This part of the report searches for the strain along [100] under uniaxial stress that gives SnPb2SeS2 (Imm2) a density of 6.97 g/cm³, within 0.01 g/cm³, based on calculations with PET-MAD-S 1.6 in UPET. Only the settings -2, -1, 0, +1 and +2 % were available for the runs.

The first run, at 0 %, gives 6.92 g/cm³.

It is known that stretching a crystal usually lowers its density. As the current value was too low, this pointed towards -1 %, and that run returned 6.94 g/cm³.

Drawing a straight line through the last two results, the target would be reached at about -2.5 %. The closest setting available is -2 %, and it gives 6.97 g/cm³.

As this falls within the allowed deviation from 6.97 g/cm³, the search stopped here, having taken three runs in total.